Among 12 crystals of space group P3m1, one with a volume per atom of 7.107 Å³, within 0.700 Å³, was sought. Candidates were calculated one after another with r2SCAN, using VASP.

The following table gives the known mean atomic mass of each candidate.

```
candidate  mean atomic mass (u)
InAlN2                       42
In2AsN                       80
Al2In3BN6                    41
CsRbZrF6                     47
Mg4TeS3                      40
BaTiO3                       47
SiC5                         15
In2CuAgAu                   120
VRuCN                        45
Cd7HgSe8                    101
MgCd2SnS4                    62
CuAuBiSb                    148
```

Earlier results for crystals of space group P3m1 showed that those with a higher mean atomic mass mostly had a larger volume per atom, and this guided the choice of candidates.

The calculation for CuAuBiSb, the starting candidate, gave 22.437 Å³.

The value lay above the target, so CsRbZrF6, with a lower mean atomic mass (47 u), followed. It gave 18.440 Å³.

Too high. The search moved to a lower mean atomic mass and chose SiC5, at 15 u, which gave 7.236 Å³.

This was the crystal sought, and the search ended after three runs.